Among 9 crystals that contain iron, we look for one whose mean nearest-neighbour distance comes to 1.87 Å within 0.03 Å, calculating the mean nearest-neighbour distance with PET-OMat-S in UPET for one candidate after another. The table below lists the mean atomic mass, already known, for each of the candidates.

<table>
<tr><th>candidate</th><th>structure</th><th>mean atomic mass (u)</th></tr>
<tr><td>Fe2Ni5Pd</td><td>I4/mmm</td><td>63.95</td></tr>
<tr><td>Ba2NbFeO6</td><td>Fm-3m</td><td>51.94</td></tr>
<tr><td>NaFeAs2O6</td><td>R3</td><td>32.47</td></tr>
<tr><td>GaFe2N3</td><td>Imm2</td><td>37.24</td></tr>
<tr><td>Fe2CoNi</td><td>Pmm2</td><td>57.33</td></tr>
<tr><td>Fe3Co3Ni5Pt</td><td>Pm</td><td>69.41</td></tr>
<tr><td>Fe4CoPd5</td><td>P4/mmm</td><td>81.44</td></tr>
<tr><td>FeCoPt2</td><td>Pmm2</td><td>126.23</td></tr>
<tr><td>Mg2FeNi4RhC2</td><td>I4/mmm</td><td>46.62</td></tr>
</table>

Earlier results for crystals that contain iron show that those with a higher mean atomic mass mostly have a larger mean nearest-neighbour distance as well, and this guides the choice among the candidates.

Taking Fe4CoPd5 as the first candidate, we obtain a mean nearest-neighbour distance of 2.68 Å.

To bring the result down, a crystal with a lower mean atomic mass is chosen, namely NaFeAs2O6 at 32.47 u, and it yields 1.88 Å.

This meets the target 1.87 Å within the tolerance, and the search among the crystals concludes after two runs.